Search among crystals of four elements for a given mean nearest-neighbour distance

This search looks for a mean nearest-neighbour distance of 2.0927 Å, within 0.0200 Å, among 14 crystals of four elements. Each candidate is calculated in turn, using PBEsol in VASP. For all candidates, the mean atomic mass is known in advance:

```
candidate,structure,mean atomic mass (u)
WSiGe4O8,P2/m,45
AlIn3Sb2P2,Amm2,85
TiNb2MoN4,P3m1,48
Fe5Co2NiPd2,Amm2,67
HfMo4CN4,Imm2,63
CsAu3IN,P3m1,144
CrCoAsP,P3m1,54
LaTi2BiO6,P4/mmm,54
La2MgTiO6,R-3,45
Li3TlH8N4,I-4,18
HfTa2Nb2N5,I4mm,80
SrTiPb2O6,P4mm,65
YScIn2O6,R3,46
Fe5Co2NiPt2,P2/m,85
```

Earlier results for crystals of four elements show that those with a higher mean atomic mass mostly have a larger mean nearest-neighbour distance. This guides the choice. Candidate 1 is HfMo4CN4, with a result of 2.1345 Å. Above the target, so we move to a lower mean atomic mass. LaTi2BiO6 has 54 u and gives 2.1148 Å. The result is above the target. Next is TiNb2MoN4, whose mean atomic mass is lower, at 48 u. It gives 2.1692 Å. The result for TiNb2MoN4 moved away from the target, against the rule of thumb. So mean atomic mass is not all that counts. The search goes on. Since the value exceeds the target, the search moves to a lower mean atomic mass. WSiGe4O8, at 45 u, gives 1.9079 Å. The result is below the target. Next is YScIn2O6, whose mean atomic mass is higher, at 46 u. It gives 2.1119 Å. This is the crystal the search looked for.